**Matching a set mean nearest-neighbour distance within crystals of space group R3m that contain oxygen**

We look among 13 crystals of space group R3m that contain oxygen for one whose mean nearest-neighbour distance is 2.49 Å, to within 0.03 Å. Each candidate is calculated separately with MACE-MPA-0 in MACE. The table lists the known mean atomic mass of each candidate.

| candidate | mean atomic mass (u) |
|---|---|
| HfSnPb2O6 | 80.8 |
| ZrSi2GeO8 | 29.0 |
| ZrSnPb2O6 | 72.0 |
| LuAlFeO4 | 46.0 |
| GaCuSeO | 57.1 |
| KAgO | 54.3 |
| TiSnPb2O6 | 67.7 |
| CaTi2PbO6 | 43.9 |
| Zr2WSiO8 | 43.5 |
| LaLuCO | 85.5 |
| MgCo4O5 | 34.0 |
| CaZn3O4 | 37.5 |
| Zn5Cd2O7 | 47.4 |

In earlier results for crystals of space group R3m that contain oxygen, mean atomic mass and mean nearest-neighbour distance mostly rise together: a higher mean atomic mass, a larger mean nearest-neighbour distance. That tells us where to look.

Starting with CaZn3O4, we get a mean nearest-neighbour distance of 2.03 Å.

The value falls short. A higher mean atomic mass should help, so ZrSnPb2O6, at 72.0 u. It gives 2.14 Å.

The result is below the target, so we move to a higher mean atomic mass. LaLuCO has 85.5 u and gives 2.46 Å.

So this is the crystal we were looking for.